Films with (001) faces: finding a crystal by its ionisation energy

Here the target is an ionisation energy of 3.6 eV, within 0.1 eV. There are 12 films with (001) faces to choose from. We work through them one at a time with HSE06@PBE in GPAW. Structural relaxation was done first, with PBE, not with the method used for the values here.

From earlier calculations we have the band gap of all candidates. The table lists them.

| candidate | crystal structure | film | band gap (eV) |
|---|---|---|---|
| SiGe(001) | Pmma | 11.2 Å, H-capped | 1.776 |
| LiInO2(001) | I4_1/amd | 9.5 Å | 2.423 |
| GaBiO3(001) | C2/m | 6.9 Å | 3.718 |
| BaI2(001) | Pnma | 21.7 Å | 4.440 |
| BaSiN2(001) | Cmce | 3.8 Å | 2.313 |
| PbF2(001) | Pnma | 3.9 Å | 5.677 |
| CsAgCl2(001) | Cmcm | 5.8 Å | 4.347 |
| Si4Ge(001) | C2/m | 8.3 Å, H-capped | 2.179 |
| ZrO2(001) | I4_1/amd | 5.4 Å | 5.499 |
| NaBiO2(001) | C2/c | 4.8 Å | 3.635 |
| Ba2HfO4(001) | I4/mmm | 20.3 Å | 4.002 |
| Si2Ge(001) | C2/m | 22.5 Å, H-capped | 1.165 |

We use a rule from earlier results for films with (001) faces. A larger band gap usually comes with a higher ionisation energy. This guides the choice. Our first choice is Ba2HfO4(001). The calculation gives 4.8 eV. A smaller band gap should bring the value down. So we try BaSiN2(001), at 2.313 eV. The result is 3.6 eV. That matches 3.6 eV. The search ends after two runs.